**Crystals of three elements screened for a target longitudinal speed of sound**

We look for a crystal with a longitudinal speed of sound of 7.179 km/s, within 0.100 km/s, among 15 crystals of three elements. Candidates are calculated one at a time with SevenNet-l3i5, using SevenNet.

The following table gives the mean nearest-neighbour distance of the candidates, based on earlier calculations.

| candidate | mean nearest-neighbour distance (Å) |
|---|---|
| MgGa2O4 (spinel) | 2.003 |
| GaCoO3 (cubic perovskite) | 1.998 |
| ScFeCo (Imma) | 2.539 |
| Zn4SiS6 (Cc) | 2.264 |
| VSiGe (Fdd2) | 2.534 |
| CoCu2Ag (R3m) | 2.565 |
| HfVO4 (P-42_1m) | 1.962 |
| TaSbO5 (Amm2) | 1.943 |
| HfNbC2 (P-3m1) | 2.320 |
| TiWC (P3m1) | 2.110 |
| LiInO (P4/mmm) | 2.162 |
| Ga3AlN4 (Pm) | 1.934 |
| Hg3SeS2 (P3m1) | 2.620 |
| Ge2SnS3 (P-3m1) | 2.771 |
| Al2CO (R3m) | 1.927 |

In earlier results for crystals of three elements, the mean nearest-neighbour distance and the longitudinal speed of sound mostly move in opposite directions, so that a larger mean nearest-neighbour distance tends to mean a lower longitudinal speed of sound. The candidates are picked with this in mind.

1. The first candidate is HfNbC2, and its longitudinal speed of sound comes out at 6.733 km/s.
2. Since the value is too low, the next choice is Zn4SiS6, with a smaller mean nearest-neighbour distance of 2.264 Å. The result is 4.752 km/s.
3. Contrary to the rule of thumb, Zn4SiS6 moved the result further from the target. This shows that the mean nearest-neighbour distance is not all that matters. We continue. Since the value is too low, the next choice is Al2CO, with a smaller mean nearest-neighbour distance of 1.927 Å. The result is 8.919 km/s.
4. A linear estimate puts the target at a mean nearest-neighbour distance of about 2.068 Å. Of the remaining crystals, TiWC comes closest with 2.110 Å, and its calculation gives 5.619 km/s.
5. A linear estimate from the last two results places the target near a mean nearest-neighbour distance of 2.023 Å. The closest remaining candidate is MgGa2O4 (2.003 Å), which gives 7.135 km/s.

This is the crystal the search was looking for.